I looked for a crystal among 9 crystals that contain copper with an effective electron mass of 0.14 mₑ, give or take 0.03 mₑ. Each candidate was calculated in turn with PBE in Quantum ESPRESSO 7.5. I used structures that had already been relaxed with PBEsol. Earlier calculations already give the minimum direct gap for all candidates. Here they are:

| candidate | minimum direct gap (eV) |
|---|---|
| AlCuS2 (I-42d) | 1.792 |
| AlIn2Cu3O6 (C2/m) | 1.338 |
| CuRhO2 (R-3m) | 1.091 |
| AlGaCu2O4 (P-3m1) | 2.203 |
| NaLi2CuS2 (P-6m2) | 0.570 |
| CuScO2 (P6_3/mmc) | 2.341 |
| GaCuS2 (I-42d) | 0.864 |
| AlCuO2 (P6_3/mmc) | 2.516 |
| TiCu4S4 (I-42m) | 1.728 |

I chose the next candidate using a trend from earlier results for crystals that contain copper: where the minimum direct gap is larger, the effective electron mass is mostly larger as well.

First candidate: CuScO2, with 1.01 mₑ. To bring the value down I chose NaLi2CuS2, with a smaller minimum direct gap (0.570 eV). It gives 0.13 mₑ. This is the crystal I was looking for, so the search ends here.